## Screening crystals that contain copper for a target band gap

This search covers 12 crystals that contain copper. We seek a band gap of 2.315 eV within 0.100 eV. Each candidate is calculated in turn with HSE06 in VASP 6.6.1.

The mean nearest-neighbour distance of the candidates, from earlier calculations, is listed below.

| candidate | structure | mean nearest-neighbour distance (Å) |
|---|---|---|
| ZnCu2GeS4 | I-42m | 2.270 |
| AlCuO2 | R-3m | 1.877 |
| Zn2Cu4SiGeS8 | C2 | 2.238 |
| ZnCu2GeSe4 | I-4 | 2.410 |
| Cu2Ge | antifluorite | 2.459 |
| CdCu2SnSe2S2 | Amm2 | 2.412 |
| Ga2Cu2TeS3 | C2 | 2.348 |
| Ga2Cu2Te3S | C2 | 2.433 |
| BeCu2GeSe4 | I-4 | 2.303 |
| CuCSN | R3m | 1.478 |
| Al4CuIr | P4/mmm | 2.518 |
| Cu2HgSnSe2S2 | Fmm2 | 2.411 |

Among crystals that contain copper, those with a larger mean nearest-neighbour distance mostly have a smaller band gap, according to earlier results. The search uses this trend.

The first candidate is CdCu2SnSe2S2. Its band gap comes out at 0.989 eV. Since the value is too low, we try Zn2Cu4SiGeS8. Its mean nearest-neighbour distance of 2.238 Å is smaller. The result is 2.335 eV. The tolerance is met. The search is complete after two runs.